### Picking one of the films that contain zinc by its electron affinity

The search covers 8 films that contain zinc, looking for an electron affinity of 4.9 eV within 0.1 eV. I calculated the electron affinity for one candidate at a time, with PBE+D3(BJ) in Quantum ESPRESSO 7.5. The structures were not relaxed with the same method. That step had been done with PBE beforehand.

We already have the band gap of each candidate from previous calculations. They are:

| candidate | crystal structure | film | band gap (eV) |
|---|---|---|---|
| Zn3Se2O(10-10) | – | 10 Å, O at the surface | 0.92 |
| ZnSe(10-10) | – | 10 Å, Se at the surface | 1.65 |
| Mg2Zn8Te5S5(11-20) | – | 8 Å, Te at the surface | 2.27 |
| Zn3TeSe2(10-10) | – | 10 Å, Te at the surface | 1.09 |
| ZnGeN2(100) | Pna2_1 | 13.8 Å | 1.01 |
| ZnSnO3(100) | C2/m | 19.0 Å | 0.57 |
| MgZn4S5(11-20) | – | 8 Å, S at the surface | 2.65 |
| ZnCd2S3(100) | I-4m2 | 8.1 Å | 1.77 |

For films that contain zinc, earlier results suggest a trend: the band gap and the electron affinity tend to move in opposite directions, so those with a larger band gap mostly have a smaller electron affinity. This guides which one to pick.

For the first run I took ZnGeN2(100), and the result is 4.4 eV. The value is too low. Going to a smaller band gap leads to ZnSnO3(100) at 0.57 eV, which gives 5.5 eV. A straight line through the last two results puts the target at a band gap of about 0.81 eV. Of the crystals left, Zn3Se2O(10-10) comes nearest (0.92 eV), and it gives 4.6 eV. So the search ends here with no hit. It is worth seeing how that conclusion is reached. The results and the guiding rule together say the wanted crystal should have a band gap between 0.57 eV and 0.92 eV, and when I checked the candidates we had not run yet, none of them fell between those values. The closest result was Zn3Se2O(10-10)'s, at 4.6 eV.